### Searching crystals of four elements for one with the wanted mean nearest-neighbour distance

The question was which of these 8 crystals of four elements reaches a mean nearest-neighbour distance of 2.8080 Å, give or take 0.0200 Å. I worked through them one by one with rev-vdW-DF2 in VASP 6.6.1.

The mean atomic mass is already known for every candidate, and I list it below.

```
candidate    structure  mean atomic mass (u)
MoSnTe3Se         P3m1                   113
Cd2Sn2Te3Se       Pmm2                   116
Cu2SnPbS5         P3m1                    68
ScGeBi3Se7        P3m1                   108
Zr2WMoSe8         Pmm2                    91
SnBi2Te2Se2        R3m                   136
CuBiCl2O          Cmcm                    72
HfPtSe2S2        P-3m1                    99
```

From what we already know about crystals of four elements, a larger mean nearest-neighbour distance usually comes with a higher mean atomic mass. That guided the next pick. For HfPtSe2S2, my first calculation, I got 2.5355 Å. As the last result was too low, the search moved to a higher mean atomic mass and took Cd2Sn2Te3Se (116 u), giving 2.9954 Å. Following a straight line through the last two results, the target lies at a mean atomic mass of about 109 u. The nearest crystal left is ScGeBi3Se7 (108 u), and its result was 2.8155 Å. That makes this the crystal I was after, matching 2.8080 Å closely enough.